One at a time, 12 crystals of space group Imm2 that contain arsenic are examined with HSE06@PBE in GPAW to find a crystal whose band gap comes to 1.145 eV, within 0.050 eV. The crystal structures used here had previously been relaxed with PBEsol.

The table below gives the known mean atomic mass of every candidate.

```
candidate    mean atomic mass (u)
AlIn2As2P                    72.9
Al2GaIn2As5                  72.8
Ga3SbAsP                     72.8
Al3In2AsP4                   50.9
GaB2Sb2As                    68.3
Al5AsP4                      33.4
Ga2InAs2P                    72.5
AlGa2SbAs2                   73.0
Al2GaAs2P                    50.8
As3N5                        36.9
Ga5As3P2                     63.5
Sr2Ca2As2O                   60.2
```

Among crystals of space group Imm2 that contain arsenic, previous calculations indicate that a higher mean atomic mass usually goes with a smaller band gap. This trend informs which candidate to examine next.

For Al3In2AsP4, the first crystal examined, the result is 2.151 eV.

The result exceeds the target, and the search turns to a higher mean atomic mass. The choice is AlGa2SbAs2, at 73.0 u, which yields 1.117 eV.

That matches the target of 1.145 eV, so this crystal is the one being looked for.